Finding the biaxial strain in the (001) plane that gives Y2Hf2O7 (Fd-3m) a chosen density

The aim here is to find the biaxial strain in the (001) plane that gives Y2Hf2O7 (Fd-3m) a density of 7.935 g/cm³, within 0.020 g/cm³. All runs use PBEsol, in VASP 6.6.1. Runs are available only at -3, -2, -1 and 0 %.

A first run is made at −2 %. The result is 7.876 g/cm³. So far the value is too low. It is known that stretching a crystal usually lowers its density. The search therefore moves to −3 %, which gives 7.983 g/cm³. No setting meets the target of 7.935 g/cm³. It lies between the results for −3 % and −2 %, which are neighbours. Both miss the tolerance. The nearest result is 7.983 g/cm³, from −3 %. Linear interpolation puts the target at about −2.6 %.